In this example, runs with LDA in GPAW 26.7.0 are made at different settings of biaxial strain in the (0001) plane until the maximum zone-centre phonon frequency without LO shift of BN (P6_3/mmc) lies within 6.00 cm⁻¹ of 1393.19 cm⁻¹. Calculations are available only at the following settings: -0.75, 0, +0.75 and +1.5 %.

Starting at +1.5 %, the calculation gives 1312.46 cm⁻¹. An extreme setting was used first, and the value it produced is below the target. Because no setting lies further out, the search proceeds inward to 0 %, which gives 1395.82 cm⁻¹. This is within the tolerance, so the search ends.